Here we search for the strain along [010] under uniaxial stress that gives CoRhAs (Pnma) a density of 9.84 g/cm³, with a tolerance of 0.01 g/cm³, by running PBE calculations in VASP 6.6.1. Runs are available at 0, +1.2, +2.4 and +3.6 % and at no other settings.

Starting at +1.2 %, the calculation returns 9.92 g/cm³. A value that is too high can be corrected with some basic physics: stretching a crystal usually lowers its density. So we move to +2.4 %. This gives 9.88 g/cm³. A linear estimate from the last two runs points to about +3.6 %. The nearest setting available is +3.6 %, and there the result is 9.84 g/cm³. This is within the tolerance of the target, so the search ends here after three runs.